### Volume per atom across crystals that contain selenium: a targeted search

This experiment searches 16 crystals that contain selenium for a volume per atom of 24.5 Å³, with a tolerance of 0.4 Å³. The volume per atom of each candidate is obtained separately with r2SCAN in GPAW 26.7.0. Known mean atomic mass of the candidates:

\begin{tabular}{lrr}
\hline
candidate & structure & mean atomic mass (u) \\
\hline
TlCuSe2 & I-42d & 106.47 \\
ZnHgSeS & P3m1 & 94.25 \\
InAgSe2 & I4/mcm & 95.16 \\
NaAu3Se2 & P-3m1 & 128.64 \\
Mg2ZnCdSeS3 & Cm & 50.19 \\
Ga2SeS & Pmn2\_1 & 62.62 \\
NaAgSe & I4/mmm & 69.94 \\
ZnPbTeSe & P3m1 & 119.79 \\
Ge5Se3S2 & C2/m & 66.42 \\
Cd4Sb2Se & P-6m2 & 110.30 \\
Hg4Se3S & P3m1 & 133.92 \\
Sn2SeS & P4/mmm & 87.11 \\
AgPSe2 & C2/m & 74.20 \\
HgCdSe2 & P-4m2 & 117.74 \\
SrSe & rock salt & 83.30 \\
InSe & I4/mcm & 96.90 \\
\hline
\end{tabular}

Earlier results for crystals that contain selenium show that those with a higher mean atomic mass mostly have a larger volume per atom. This guides the choice of candidates.

The calculation of SrSe, as first candidate, yields 30.9 Å³. The result exceeds the target. The next candidate therefore has a lower mean atomic mass: Mg2ZnCdSeS3 (50.19 u), which gives 23.3 Å³. Joining the two latest results by a straight line places the target near a mean atomic mass of 55.42 u. Ga2SeS, with 62.62 u, is the nearest remaining candidate and yields 24.6 Å³. That identifies the crystal in question, and the search stops here.